Finding the pressure that gives MgCdSn2O4 (Pm) a chosen band gap

This section looks for the pressure at which MgCdSn2O4 (Pm) has a band gap of 0.40 eV. A deviation of 0.01 eV is allowed. The calculations use PBE+D3(BJ) in GPAW 26.7.0. The calculations can only be done at 0, 4, 8 and 12 GPa.

The first run, at 0 GPa, gives 0.55 eV. A value above the target at the end of the range leaves only one direction open. The run with 8 GPa comes next and gives 0.31 eV. I drew a straight line through the last two results. It meets the target at about 5.0 GPa. The nearest setting is 4 GPa, which gives 0.40 eV. This is within the tolerance. The search is complete.